# Finding the biaxial strain in the (001) plane at which ZrHfO4 (Pc) reaches a wanted minimum direct gap

We look for the biaxial strain in the (001) plane at which ZrHfO4 (Pc) has a minimum direct gap of 4.69 eV (to within 0.01 eV), using r2SCAN in the unnamed plane-wave code. Runs can be performed at -1, -0.5, 0, +0.5 and +1 %, but not at any intermediate setting.

A first run at -0.5 % gives 4.74 eV. Too high so far. To see which way to move, we add a run at 0 %, giving 4.72 eV. Not far enough yet. Continuing to +0.5 % gives 4.69 eV. This is within the tolerance, so the search ends here after three runs.